**Tuning the density of WMoTe3Se (Pm) by biaxial strain in the (001) plane**

The target is a density of 8.719 g/cm³ for WMoTe3Se (Pm), with a tolerance of 0.009 g/cm³. The biaxial strain in the (001) plane is varied between runs, each calculated with PBE+D3(BJ) in VASP. At settings other than -1, 0, +1 and +2 %, no runs could be done.

A first run is made at 0 %. It gives 8.793 g/cm³. The current result is too high, and stretching a crystal usually lowers its density. This fixes the side on which the next setting is chosen. At +2 % the calculation gives 8.637 g/cm³. A linear estimate from the last two results places the target near +0.9 %. The run is made at +1 %, the closest available setting, and yields 8.725 g/cm³. Since this value satisfies the tolerance, the search terminates after three runs.